The aim here is to find the biaxial strain in the (001) plane at which Ti2NiPtSi4 (Pm) attains a mean nearest-neighbour distance of 2.411 Å, to within 0.001 Å. The answer comes from calculations with PET-OMat-S, run in UPET. Calculations are available only at the following settings: -1, -0.5, 0, +0.5 and +1 %.

At -1 %, the starting point, the calculation returns 2.404 Å.

It is well established that stretching a crystal usually moves its atoms apart. As the current result was too low, the setting 0 % was the sensible next choice, and it returned 2.411 Å. This meets the target within the tolerance, and two runs were needed in all.